The question is which of 13 crystals that contain mercury reaches a Fermi velocity of 10.74 ×10⁵ m/s, to within 0.30 ×10⁵ m/s. Each candidate is calculated in turn using LDA in GPAW 26.7.0. The calculations used crystal structures that had been relaxed beforehand with PBEsol.

Each candidate's mean atomic mass is known in advance and is given in the following table.

| candidate | structure | mean atomic mass (u) |
|---|---|---|
| HgPbSeS | Pmm2 | 130 |
| CuHg3 | Cu3Au type | 166 |
| CuHg3 | Fm-3m | 166 |
| BaHg | CsCl type | 169 |
| HgPd | P4/mmm | 154 |
| CuHg3 | I4/mmm | 166 |
| Au2HgN | P4/mmm | 152 |
| MnHgTeSe | P3m1 | 116 |
| MnHgSeS | P3m1 | 92 |
| HgPbTeSe | R3m | 154 |
| CdHgO2 | P4/mmm | 86 |
| Hg3Sb | Pmmm | 181 |
| HgPbTeS | R3m | 142 |

Earlier results for crystals that contain mercury show that those with a higher mean atomic mass mostly have a higher Fermi velocity. This was used to guide the choice of the next candidate.

For the first candidate, HgPbSeS, the result is 6.44 ×10⁵ m/s.

Since the value is too low, the next candidate is BaHg, with a higher mean atomic mass of 169 u. Its result is 6.96 ×10⁵ m/s.

The result is below the target, so we choose a crystal with a higher mean atomic mass, namely Hg3Sb (181 u). It gives 10.78 ×10⁵ m/s.

This crystal meets the target within the tolerance, which ended the search after three runs.